The question here is which of 11 crystals of two elements has a bulk modulus of 38 GPa, within 7 GPa. The bulk modulus is calculated for one candidate at a time with PET-OMAD-S in UPET.

Values of the volume per atom, known from earlier calculations, are collected below for all candidates.

| candidate | structure | volume per atom (Å³) |
|---|---|---|
| RuGe | CsCl type | 13.46 |
| Cu5Pt | P2/m | 12.08 |
| Ru11Mo | R32 | 13.46 |
| NbTe4 | P4/mcc | 28.71 |
| KF | rock salt | 18.71 |
| HfNi2 | cubic Laves | 13.34 |
| K3Bi | P6_3/mmc | 44.05 |
| BeTe | wurtzite | 22.12 |
| Ge7C | P3m1 | 19.91 |
| Si5Ge3 | P-4m2 | 20.89 |
| Ti3Ta2 | P3m1 | 17.30 |

Among crystals of two elements, a larger volume per atom has mostly gone with a lower bulk modulus in earlier results, and the choice of candidates follows this.

A first calculation for Ti3Ta2 yields 141 GPa. To bring the value down, the next candidate is NbTe4, whose volume per atom is larger at 28.71 Å³. The result is 36 GPa. Since the result is close enough to the target of 38 GPa, this is the crystal sought, found after two runs.